## A hunt through crystals that contain tungsten for a target bulk modulus

Here the goal is a bulk modulus of 59.4 GPa, to within 1.0 GPa, and the candidates are 12 crystals that contain tungsten. Using rev-vdW-DF2 in VASP 6.6.1, we calculate them one at a time. Earlier calculations already give the formation energy of each candidate, as listed below.

| candidate | structure | formation energy (eV/atom) |
|---|---|---|
| CrWSe4 | P-6m2 | -0.512 |
| WMoS4 | P-6m2 | -1.004 |
| W3TeSe2S3 | Cm | -0.650 |
| WMoO4 | P-6m2 | -2.074 |
| ReWTe4 | P-6m2 | 0.090 |
| W3MoTe3Se5 | P3m1 | -0.378 |
| WS2 | P6_3/mmc | -0.969 |
| WMoSe4 | P-6m2 | -0.617 |
| WSeS | Cm | -0.760 |
| WTeS | P6_3mc | -0.450 |
| WSnTe4 | P-6m2 | 0.031 |
| W3Se5S | Cm | -0.618 |

For crystals that contain tungsten, earlier results show that formation energy and bulk modulus tend to move in opposite directions: a higher formation energy mostly means a lower bulk modulus. We use this to pick the next candidate. We start with ReWTe4, which comes out at 33.1 GPa. That is too low, so the next pick has a lower formation energy: WSeS, at -0.760 eV/atom. It gives 53.2 GPa. The linear estimate from the last two results is a formation energy of about -1.022 eV/atom. That makes WMoS4, with -1.004 eV/atom, the nearest remaining match, and it gives 58.8 GPa. That matches the target of 59.4 GPa, so this crystal is the one the search was after.